**Locating the pressure at which InAuO (Cmme) reached the desired mean nearest-neighbour distance**

For InAuO (Cmme), the aim was to find the pressure at which the mean nearest-neighbour distance came to 2.132 Å, to within 0.002 Å. This was done by calculations with PBE, using the unnamed code. Only the settings 0, 1.5, 3 and 6 GPa were open to calculation.

The value obtained in the first run, at 0 GPa, was 2.156 Å. The current result was too high. As pressure usually brings the atoms closer together, the setting was moved to 1.5 GPa, where the value came out at 2.142 Å. A linear estimate from the last two runs placed the target near 2.6 GPa. The run was made at the nearest available setting, 3 GPa, and gave 2.132 Å. The result was therefore close enough to the target of 2.132 Å, and no further runs were made.

For reference, every run of this search is collected below in chronological order.

```
pressure (GPa)  mean nearest-neighbour distance (Å)
0                                             2.156
1.5                                           2.142
3                                             2.132
```